## Tuning the bulk modulus of ZnSe (wurtzite) by share of Zn replaced by Hg

For ZnSe (wurtzite), the share of Zn replaced by Hg that gives a bulk modulus of 51.4 GPa, within 0.4 GPa, is sought with PBEsol calculations in the unnamed code. Runs can be made at 0, 25, 50, 75 and 100 % and at no other settings.

At 0 %, the result is 64.8 GPa. The first run used the extreme setting and gave a value that is too high, so only settings on one side remain. The next is 25 %, which gives 60.2 GPa. The last two runs, joined by a straight line, point to about 73 %. 75 % is the closest available and gives 52.1 GPa. The step helped but fell short. A run further on, at 100 %, yields 51.1 GPa. This is within tolerance of the target, 51.4 GPa, and the search ends after four runs.